# Identification of a crystal with a specified bulk modulus among crystals of three elements

Calculations with MACE-MPA-0 in MACE 0.3.16 were run one candidate at a time to find which of 12 crystals of three elements gives a bulk modulus of 140.59 GPa within 8.00 GPa. The table below records the volume per atom of each candidate, as obtained in earlier calculations.

| candidate | volume per atom (Å³) |
|---|---|
| TaNb3N4 (C2) | 10.97 |
| Ti2CoMo (P4/mmm) | 14.47 |
| Si4GeC (P3m1) | 17.45 |
| Si5Ge2C3 (Cm) | 13.90 |
| Si5SnN8 (Pm) | 11.50 |
| KNaAu2 (P4/mmm) | 27.00 |
| Ag2PdSn (F-43m) | 18.26 |
| Fe9NiPd2 (P4/mmm) | 12.60 |
| LiTaRu2 (Heusler) | 14.38 |
| NiCu2Ir (Pmm2) | 12.44 |
| Zn7Se3S4 (R3m) | 21.69 |
| ZrMoN2 (P-3m1) | 11.40 |

Earlier results for crystals of three elements showed that those with a larger volume per atom mostly had a lower bulk modulus. This trend was used to choose the next candidate.

The search started with KNaAu2, which gave 19.77 GPa.

Too low. The next candidate, Zn7Se3S4, had a smaller volume per atom (21.69 Å³) and gave 63.46 GPa.

A linear estimate from the last two results placed the target near a volume per atom of 12.32 Å³. The closest remaining candidate, NiCu2Ir at 12.44 Å³, returned 172.19 GPa.

A straight-line estimate through the two latest results pointed to a volume per atom near 15.13 Å³. Among the candidates left, Ti2CoMo (14.47 Å³) was closest. Its result was 160.29 GPa.

By linear estimate, the target corresponded to a volume per atom of about 17.83 Å³. Si4GeC was the closest remaining match at 17.45 Å³ and gave 84.81 GPa.

The search was closed after five runs with no crystal found. The guiding rule and the results placed the required volume per atom between 14.47 Å³ and 17.45 Å³. No remaining candidate had a volume per atom in that interval. The nearest value recorded was 160.29 GPa, for Ti2CoMo.